**Finding the strain along [0001] under uniaxial stress that gives SiC (R3m) a chosen volume per atom**

Problem: find the strain along [0001] under uniaxial stress for which the calculated volume per atom of SiC (R3m) lies within 0.020 Å³ of 10.539 Å³. Method: MACE-MPA-0+D3(BJ), in MACE 0.3.16. Only the following settings are available for runs: 0, +1.2, +2.4 and +3.6 %.

We begin at +3.6 % and obtain 10.655 Å³. Our current result is too high. We know that stretching a crystal usually gives it more volume, and this tells us to move to +2.4 %. There the value is 10.551 Å³. That is within the tolerance, and the search is complete.